The question was which of 15 sheets that contain tellurium had an effective electron mass of 0.377 mₑ, within 0.010 mₑ. We calculated the effective electron mass one candidate at a time, with r2SCAN+D3(BJ) in VASP 6.6.1. Earlier calculations had already given us the band gap of all the candidates. They are listed here.

| candidate | form | band gap (eV) |
|---|---|---|
| W2TeSe3 | single layer | 1.5 |
| Sn4TeSe4S3 | single layer | 1.0 |
| BiSb5Te7Se2 | single layer | 0.8 |
| BiSb3Te4Se2 | single layer | 0.9 |
| BiSb3Te2Se4 | single layer | 1.1 |
| Bi2Te2S | 2 layers | 0.9 |
| W2TeS3 | single layer | 1.7 |
| Mo3TeSeS4 | single layer | 1.6 |
| Bi3SbTe6 | 3 layers | 0.7 |
| W2TeSe2S | 2 layers | 0.8 |
| BiSb3Te5Se | 2 layers | 0.6 |
| Sb6Te4Se4S | single layer | 0.9 |
| Sb2Te3 | single layer | 0.9 |
| Bi2Te3 | 3 layers | 0.8 |
| As2Te3 | 2 layers | 0.6 |

Among sheets that contain tellurium, earlier results showed a larger band gap mostly going with a larger effective electron mass, and that guided which candidate we picked.

The first candidate was Bi3SbTe6, and its effective electron mass came out as 0.105 mₑ. To bring the value up, the next pick had a larger band gap. It was W2TeSe3, whose band gap was 1.5 eV, and the result was 0.382 mₑ. That matched the target of 0.377 mₑ, and the search ended after two runs.